The aim is to identify, among 14 crystals that contain hafnium, a crystal whose band gap is 1.010 eV to within 0.040 eV. Candidates are calculated one after another with rev-vdW-DF2 using CP2K. Before the present calculations, each structure was relaxed with PBE+D3(BJ). The mean atomic mass, known for all candidates, is given in the table below.

```
candidate   structure  mean atomic mass (u)
Hf3Te4           R-3m                149.41
HfTeSe           P3m1                128.35
HfSeS            P3m1                 96.51
HfPt2SnS8        C2/m                 78.65
ZrHfS4           C2/m                 66.33
ZrHfSnS6         P3m1                 64.53
HfS2        CdI2 type                 80.87
Hf2SeS3            Cm                 88.69
HfTiN2Cl2        Pmm2                 54.21
Hf2Te2SeS          Cm                120.54
Hf2PS2Cl           Pm                 81.25
ZrHf2TaSe8       C2/m                105.08
HfSe2       CdI2 type                112.14
ZrHfN2Cl2        C2/m                 61.44
```

Earlier results for crystals that contain hafnium show that those with a higher mean atomic mass mostly have a smaller band gap. This guides the choice of the next candidate.

The first candidate is Hf2Te2SeS, with a band gap of 0.000 eV. Since the result is below target, ZrHfS4 is chosen for its lower mean atomic mass of 66.33 u. It gives 0.732 eV. Too low, so the search moves to a lower mean atomic mass. HfTiN2Cl2, with 54.21 u, gives 1.006 eV. After three runs, HfTiN2Cl2 is found to meet the target, with 1.006 eV.